Target: a lattice parameter c of 5.040 Å for MgGeN2 (Pna2_1), within 0.010 Å. The setting to vary is the share of Ge replaced by Si. All runs use SevenNet-l3i5+D3(BJ) in SevenNet. Settings are fixed in advance. They are 0, 25, 50, 75 and 100 %, and runs are possible at these only.

The first run is at 50 %. It gives 5.090 Å. The value is too high. With only one run, the right direction is unclear. The second run, at 75 %, gives 5.037 Å. That is close enough to 5.040 Å. No further runs are needed. By interpolation, the setting for exactly 5.040 Å is about 73.6 %.